### How I picked one of the crystals of two elements for its volume per atom

I searched 14 crystals of two elements for a volume per atom of 11.63 Å³, with a tolerance of 0.60 Å³, calculating one candidate at a time with SevenNet-0 in SevenNet.

These are the candidates and their mean atomic mass, which I already had.

| candidate | mean atomic mass (u) |
|---|---|
| ZrRu2 (P6_3/mmc) | 97.8 |
| Al3Cu (R-3m) | 36.1 |
| SiGe (P3m1) | 50.4 |
| LuS (rock salt) | 103.5 |
| TiRu (CsCl type) | 74.5 |
| ZnO (rock salt) | 40.7 |
| GeO2 (C2/c) | 34.9 |
| V3Ni (Pm-3n) | 52.9 |
| PtBi2 (Pa-3) | 204.3 |
| AlF3 (ReO3 type) | 21.0 |
| Zn3Sb2 (Pn-3m) | 87.9 |
| NiSn (CsCl type) | 88.7 |
| TiO2 (P3_221) | 26.6 |
| Hf5Cd (P-62m) | 167.5 |

Earlier results for crystals of two elements suggest that the volume per atom is mostly larger when the mean atomic mass is higher. That guided my choice. I began with TiO2. Its volume per atom comes out at 20.12 Å³. This is too high, so a crystal with a lower mean atomic mass is next: AlF3, with 21.0 u. It gives 12.00 Å³. So AlF3, at 12.00 Å³, meets the target of 11.63 Å³ after two runs.